The target is an ionisation energy of 5.82 eV, within 0.06 eV. The candidates are 10 films that contain tellurium. They are calculated one after the other with r2SCAN in VASP 6.6.1. For each candidate, the band gap is known from earlier calculations. The table shows these values.

| candidate | crystal structure | film | band gap (eV) |
|---|---|---|---|
| Zn2HgTe3(11-20) | P3m1 | 8.8 Å | 1.604 |
| Cd3Te2Se(010) | Imm2 | 6.7 Å | 1.879 |
| Sn2Te5(010) | C2/m | 8.6 Å | 0.820 |
| SrTe(110) | rock salt | 11.9 Å | 1.797 |
| MgCd2Te2Se(010) | Cm | 9.0 Å | 2.253 |
| Pb3TeSe2(001) | Immm | 19.8 Å | 0.562 |
| ZnCdHgTe3(100) | Imm2 | 9.0 Å | 1.427 |
| GaIn3Te4(100) | I-42m | 8.3 Å | 0.751 |
| ZnHg2TeS2(100) | Imm2 | 4.3 Å | 1.942 |
| Mg3Te2S(110) | – | 12 Å, S at the surface | 1.056 |

We rely on a trend seen in films that contain tellurium. There, the ionisation energy is mostly higher when the band gap is larger. The trend applies only to films that contain tellurium.

1. We start with SrTe(110), which gives 4.20 eV.
2. Too low. Next comes MgCd2Te2Se(010), whose band gap is larger at 2.253 eV. Its result is 5.92 eV.
3. By a linear estimate, the target corresponds to a band gap of about 2.226 eV. Among those left, ZnHg2TeS2(100) (1.942 eV) is closest. The calculation gives 5.69 eV.

The search ends without a match. The results so far and the search rule place the wanted band gap between 1.942 eV and 2.253 eV. None of the untried candidates falls in that range. The closest result was 5.92 eV, for MgCd2Te2Se(010).